Take GeSe (single layer). We change its strain along the line at right angles to a shortest lattice vector under uniaxial stress until the mean nearest-neighbour distance is 2.5569 Å, within 0.0010 Å. The calculations are LAK, done in VASP. Nothing between the listed points is computed. The available settings are -1.6, -0.8, 0, +0.8 and +1.6 %.

Start with 0 %. The value comes out at 2.5660 Å.

Right now we are too high. From physics, stretching a crystal usually moves its atoms apart. So the next run should use -1.6 %. That run gives 2.5472 Å.

Use the last two points for a linear estimate. That gives about -0.77 %. The available setting nearest to it is -0.8 %, with 2.5564 Å.

This is close enough to 2.5569 Å. We are done, after three runs.